## Screening crystals that contain yttrium for a target volume per atom

Using VASP with PBE, the volume per atom is calculated for one of 12 crystals that contain yttrium after another, until one comes within 0.5 Å³ of 14.3 Å³.

For every candidate, the mean atomic mass is known in advance. Here it is:

| candidate | structure | mean atomic mass (u) |
|---|---|---|
| Y6FeNi | Pmc2_1 | 81.0 |
| Y2Ni3Ge4 | Cmce | 71.6 |
| Y4MgScFe2 | R-3m | 67.1 |
| Y2Fe3Co4B3 | P6/mmm | 51.1 |
| YNb | Cm | 90.9 |
| LaY2ScO6 | R3 | 45.8 |
| GdY2Fe9 | R3m | 69.8 |
| YFeCo3C | P6/mmm | 55.6 |
| Y2Al6CoSi4 | R-3m | 39.3 |
| Y3Si6N11 | P4bm | 29.5 |
| Y2MnC4 | Ibam | 40.1 |
| YNi4As2 | P4_2/mnm | 67.6 |

As a guide, earlier results show that crystals that contain yttrium with a higher mean atomic mass mostly have a larger volume per atom.

The search starts with Y2MnC4, which gives 13.1 Å³.

Too low. Moving to a higher mean atomic mass, the next choice is LaY2ScO6 (45.8 u), which yields 14.5 Å³.

That matches 14.3 Å³ within the tolerance, so this crystal is the one sought, found after two runs.